For GaB5PN5 (P3m1), the biaxial strain in the (0001) plane giving a mean nearest-neighbour distance of 1.619 Å within 0.001 Å is located with PBE calculations in VASP. Results can be obtained at -2.4, -1.2, 0, +1.2 and +2.4 % and at no intermediate or additional settings.

At 0 %, a value of 1.624 Å is obtained. It is known that stretching a crystal usually moves its atoms apart. With the current value too high, -1.2 % was therefore chosen next, and 1.619 Å was obtained. With this, 1.619 Å is matched within the tolerance after two runs, and the search is closed.